The question is which of 9 films with (010) faces reaches a surface energy of 0.59 J/m², to within 0.05 J/m². Each candidate is calculated separately with r2SCAN, using GPAW 26.7.0.

Earlier calculations give the mean nearest-neighbour distance of each candidate, as listed below.

\begin{tabular}{lrrr}
\hline
candidate & crystal structure & film & mean nearest-neighbour distance (Å) \\
\hline
Al2GaAs3(010) & Imm2 & 6.1 Å & 2.44 \\
In2Pd(010) & I4/mmm & 5.5 Å & 2.86 \\
RuAs4(010) & P2\_1/c & 7.6 Å & 2.42 \\
CaCl2(010) & Pnnm & 12.8 Å & 2.70 \\
NiSi(010) & Pmmn & 6.5 Å & 2.30 \\
Sr3P4(010) & Fdd2 & 12.9 Å & 2.59 \\
CsGeBr2Cl(010) & Cm & 12.0 Å & 2.69 \\
InI(010) & Cmcm & 6.2 Å & 3.19 \\
CaF2(010) & Pmc2\_1 & 8.3 Å & 2.23 \\
\hline
\end{tabular}

Earlier results for films with (010) faces show that those with a larger mean nearest-neighbour distance mostly have a lower surface energy. This rule guides the choice of the next candidate.

We start with CaCl2(010), which gives 0.32 J/m².

The value is short of the target, so a crystal with a smaller mean nearest-neighbour distance comes next. For Al2GaAs3(010), with 2.44 Å, the result is 0.92 J/m².

Linear estimate: a mean nearest-neighbour distance of about 2.58 Å. Nearest candidate left: Sr3P4(010), with 2.59 Å. Result: 0.60 J/m².

The result lies within the tolerance around the target, which makes this crystal the answer to the search.